The task is to find, among 15 crystals that contain tellurium, a crystal whose volume per atom is 19.5 Å³ to within 0.6 Å³. Candidates are computed one by one with PET-OMAD-S in UPET 0.3.1.

For each candidate the mean atomic mass is known in advance, as shown in the following table.

| candidate | structure | mean atomic mass (u) |
|---|---|---|
| Zn4TeSeS2 | I-42m | 67 |
| Sn4TeSe2S | C2/m | 99 |
| Cd2HgTe3 | C222 | 135 |
| WSnTe4 | Imma | 135 |
| Ag2HgSiTe4 | I-42m | 119 |
| CrTeO6 | P4mm | 34 |
| BeCd2Te3 | Imm2 | 103 |
| Cd5HgTe6 | P31m | 127 |
| WSnTeSe3 | C2/m | 111 |
| GaAgTeSe | Cm | 96 |
| GeBi2Te2S2 | Imm2 | 116 |
| In2SnTe4 | I-4m2 | 123 |
| MgHg2Te2Se | I-4m2 | 127 |
| NbCu3Te4 | P-43m | 99 |
| Zn3CdTe2S2 | Cmm2 | 78 |

Among crystals that contain tellurium, a higher mean atomic mass has mostly gone together with a larger volume per atom in earlier results, and we use this to choose.

1. Our first choice is Cd5HgTe6. Its volume per atom is 34.3 Å³.
2. Too high. The next candidate, Zn4TeSeS2, has a lower mean atomic mass (67 u) and gives 22.0 Å³.
3. The value exceeds the target, so we turn to a crystal with a lower mean atomic mass. For CrTeO6, at 34 u, the result is 13.6 Å³.

It is worth recording where this search finishes. The bounds on the mean atomic mass are 34 u and 67 u, fixed by the results so far and by the guiding rule, and no untried crystal falls between them. The best we managed was 22.0 Å³, for Zn4TeSeS2, after three runs in total.